At which biaxial strain in the (0001) plane does the density of Si7Sn3 (R3m) reach 3.68 g/cm³, within 0.01 g/cm³? Calculations with GFN1-xTB in tblite 0.8.0 can answer this. Runs were possible at a fixed set of settings only. These were -0.75, 0, +0.75 and +1.5 %.

The first run is at +1.5 %. It gives 3.60 g/cm³.

The search tries 0 % next and gets 3.68 g/cm³. The reason for this choice is simple. The value was too low, and stretching a crystal usually lowers its density. The target is reached, and the search ends after two runs.